# The electronic permittivity of crystals that contain phosphorus and selection of a candidate with the target value

For a set of 9 crystals that contain phosphorus, a candidate with an electronic permittivity of 6.74, within 0.10, was sought. The calculations were performed with Quantum ESPRESSO and PBEsol, one candidate at a time. Values of the minimum direct gap are available from earlier calculations for all candidates and are collected in the following table.

| candidate | minimum direct gap (eV) |
|---|---|
| Ag5PS4Cl2 (Amm2) | 1.58 |
| Al4As3P (Cm) | 1.68 |
| B4PN3 (Cm) | 1.84 |
| Mg3P2 (P-3m1) | 1.76 |
| CsAg2PS4 (I-42m) | 1.77 |
| CsSbP2O8 (P-3) | 3.27 |
| Al4AsP3 (Amm2) | 1.30 |
| B3PN2 (I-4m2) | 1.49 |
| AlBP2 (R3m) | 1.45 |

Among crystals that contain phosphorus, a larger minimum direct gap has been found in earlier results to go mostly with a lower electronic permittivity, and the selection was guided accordingly. Initially, Al4AsP3 was calculated, and its electronic permittivity was found to be 8.63. As the value was too high, B4PN3 was taken next because of its larger minimum direct gap of 1.84 eV. A value of 6.79 was obtained. Agreement within the tolerance was thereby obtained, and the search among the crystals was ended after two runs.